The ionisation energy of films that contain tellurium and the choice of a candidate

Here the task is to find, among 11 films that contain tellurium, a crystal with an ionisation energy of 4.94 eV, within 0.05 eV. The ionisation energy is calculated in the unnamed plane-wave code with r2SCAN, candidate by candidate.

For each candidate the mean nearest-neighbour distance is already known from earlier work of this kind and appears in the table that follows.

| candidate | crystal structure | film | mean nearest-neighbour distance (Å) |
|---|---|---|---|
| Zn4HgTe2Se3(11-20) | R3m | 4.2 Å | 2.4562 |
| Pb2TeSe(001) | C2/m | 21.8 Å | 3.0499 |
| ZnCdTe2(010) | Cm | 8.8 Å | 2.6563 |
| Mg2Zn3TeSe4(11-20) | R3m | 8.2 Å | 2.4634 |
| Hg3TeS2(11-20) | P3m1 | 6.6 Å | 2.5616 |
| Hg5Te2S3(11-20) | R3m | 4.4 Å | 2.5203 |
| In2GeTe(110) | I-42d | 6.8 Å | 2.7057 |
| Sn2Te5(010) | C2/m | 6.4 Å | 2.8557 |
| Zn4CdTe4Se(100) | Imm2 | 6.4 Å | 2.5484 |
| Cd2Hg3Te3Se2(010) | Cm | 4.6 Å | 2.6528 |
| LaBiTeO2(100) | I4mm | 4.0 Å | 2.3461 |

For films that contain tellurium, previous results indicate that the ionisation energy is mostly lower where the mean nearest-neighbour distance is larger. The search uses this to select candidates.

1. The search starts with Sn2Te5(010), which gives 4.47 eV.
2. The value falls short of the target, so the search moves to a smaller mean nearest-neighbour distance, taking In2GeTe(110) (2.7057 Å). Its result is 4.85 eV.
3. A linear estimate from the last two results places the target near a mean nearest-neighbour distance of 2.6702 Å. The closest remaining candidate is ZnCdTe2(010), at 2.6563 Å, which yields 5.51 eV.

Across three runs, the search narrowed the mean nearest-neighbour distance of the wanted crystal to the interval from 2.6563 Å to 2.7057 Å, as the results and the guiding rule require. The candidate list holds no untried crystal in that interval, and the search ends without a result. The closest value obtained was that of In2GeTe(110), 4.85 eV.